This section describes a search among 15 crystals that contain tin for an elastic constant C11 of 288 GPa (tolerance 8 GPa). Candidates were calculated sequentially with MACE-MPA-0 in MACE.

The volume per atom of each candidate, as known from earlier calculations, is listed in the table below.

| candidate | structure | volume per atom (Å³) |
|---|---|---|
| SrCaSn2O6 | Fm-3m | 13.67 |
| Li2LaSn | Heusler | 21.46 |
| Pd6SiGeSn | P-6 | 15.89 |
| Mg3Hf4SnO12 | Im-3 | 12.10 |
| MnSnO3 | R3c | 12.41 |
| Ag2AuSn | P-6m2 | 20.23 |
| NbSn3S8 | R-3m | 23.67 |
| InCuSn2 | P-6m2 | 24.44 |
| Be2GeSnSb4 | I-4 | 27.24 |
| MgSnAsP | R3m | 26.97 |
| MgSnN2 | P3m1 | 14.50 |
| Ag2PtSn | F-43m | 18.28 |
| Sc2PtSnO6 | P-6m2 | 13.22 |
| Si2GeSn2 | R3m | 26.35 |
| V4GeSnC4 | P3m1 | 13.39 |

The choice of the next candidate draws on earlier results for crystals that contain tin, in which a larger volume per atom was mostly accompanied by a lower elastic constant C11.

We began with Ag2PtSn, obtaining an elastic constant C11 of 103 GPa. The result is under the target, so we moved to MnSnO3, a crystal with a smaller volume per atom (12.41 Å³). Its value is 284 GPa. This is the crystal sought, identified after two runs.